**Finding the share of Ge replaced by Si at which Ge3N4 (Fd-3m) reaches a target formation energy**

To locate the share of Ge replaced by Si at which Ge3N4 (Fd-3m) attains a formation energy of -0.357 eV/atom within 0.050 eV/atom, we performed PBEsol calculations in GPAW at several settings. Within the present set of calculations, the setting can take only the values 0, 33.3, 66.7, 83.3 and 100 %, and values in between are not accessible.

At 100 %, the starting point of the search, the result is -1.102 eV/atom. The extreme setting used in the first run produced a value that was too low, which leaves only one side of the range open. The run with 66.7 % follows and gives -0.719 eV/atom. From a straight line through the last two points, the target should lie at about 35 %. The closest setting that can be used is 33.3 %, which yields -0.376 eV/atom. Since this falls inside the tolerance, the search ends, after three runs in total.